Locating a wanted surface energy among films that contain zinc

Calculations with MACE-MPA-0 in MACE 0.3.16 search 10 films that contain zinc for a surface energy of 0.31 J/m², within 0.05 J/m², one candidate at a time.

Previous calculations fix the mean nearest-neighbour distance of every candidate. The table below gathers these results.

\begin{tabular}{lrrr}
\hline
candidate & crystal structure & film & mean nearest-neighbour distance (Å) \\
\hline
ZnGeP2(110) & I-42d & 5.8 Å & 2.328 \\
Mg2ZnCdO4(010) & Amm2 & 12.0 Å & 1.989 \\
Zn5TeSe2S2(11-20) & R3m & 7.9 Å & 2.392 \\
ZnAlNO(100) & Pca2\_1 & 8.2 Å & 1.838 \\
ZnCo2Sn(110) & P4/mmm & 8.6 Å & 2.549 \\
Mg4ZnO5(001) & Immm & 7.5 Å & 2.053 \\
MgZn3Se2S2(11-20) & P3m1 & 10.0 Å & 2.387 \\
ZnInNiBi(11-20) & P3m1 & 6.4 Å & 2.584 \\
ZnSnN2(11-20) & P-6m2 & 3.6 Å & 2.087 \\
K4ZnP2(11-20) & R-3m & 8.5 Å & 2.775 \\
\hline
\end{tabular}

Earlier results indicate that, within films that contain zinc, the surface energy is mostly lower where the mean nearest-neighbour distance is larger. This trend guides the selection. First in line is ZnSnN2(11-20), with a calculated surface energy of 1.07 J/m². The value lies above the target, and ZnCo2Sn(110), with a larger mean nearest-neighbour distance of 2.549 Å, comes next. The calculation yields 1.00 J/m². To bring the result down, the next candidate is K4ZnP2(11-20), whose mean nearest-neighbour distance of 2.775 Å is larger. It gives 0.31 J/m². The search therefore ends with this crystal, after three runs.